The task is to find the strain along [010] under uniaxial stress at which Nb3AlAgMo3 (Pmm2) has a density of 8.716 g/cm³, within 0.008 g/cm³. Calculations with r2SCAN in VASP provide the answer. Only the settings -1.2, 0, +1.2 and +2.4 % are available for runs.

A first calculation at 0 % gives 8.818 g/cm³. The current value is too high. From physics we know that stretching a crystal usually lowers its density, so +2.4 % is the sensible next choice. It yields 8.713 g/cm³. That meets the target within the tolerance. The search ends here, after two runs.